# The lattice parameter c of Ni6Si5Ge (Pm) as a function of share of Ni replaced by Pt

For Ni6Si5Ge (Pm) I wanted the share of Ni replaced by Pt at which the lattice parameter c reaches 8.071 Å, within 0.040 Å. I searched for it with PBE calculations in the unnamed plane-wave code. The settings are limited to 0, 33.3, 66.7, 83.3 and 100 %, so any run has to use one of them.

At 66.7 %, the first run gave 8.344 Å. The result lies above the target, but one run says nothing about the direction, so I added a run at 100 %. That gave 8.544 Å.

Following a straight line through the last two runs leads to about 21 %. The nearest available setting, 33.3 %, gave 8.043 Å. Since this lies within the tolerance, no further runs were needed. The search took three runs in total.

For reference, here are all of these runs in the order they were carried out.

| share replaced (%) | c (Å) |
|---|---|
| 66.7 | 8.344 |
| 100 | 8.544 |
| 33.3 | 8.043 |